Selecting from crystals of space group Pmn2_1 by their minimum optical phonon frequencies

The task is to find, among 8 crystals of space group Pmn2_1, one whose minimum optical phonon frequency is 46.05 cm⁻¹ within 0.90 cm⁻¹. Candidates are calculated one by one with PBEsol, using GPAW.

As a starting point, the bulk modulus of each candidate is taken from earlier calculations and shown in the table.

| candidate | bulk modulus (GPa) |
|---|---|
| Al2SbAs | 62 |
| GaInSe2 | 35 |
| Ga2AsCl | 27 |
| GaInSeS | 36 |
| CuBiPCl | 46 |
| LiBiPCl | 31 |
| RuAsP | 187 |
| Rb4PCl | 9 |

In the search that follows, one guide is the trend seen earlier for crystals of space group Pmn2_1: where the bulk modulus is higher, the minimum optical phonon frequency is mostly higher as well. A first calculation, for Ga2AsCl, yields a minimum optical phonon frequency of 42.78 cm⁻¹. With the last value too low, LiBiPCl is taken next, as its bulk modulus (31 GPa) is higher. The calculation yields 46.23 cm⁻¹. With this result inside the tolerance, the search among the crystals stops here.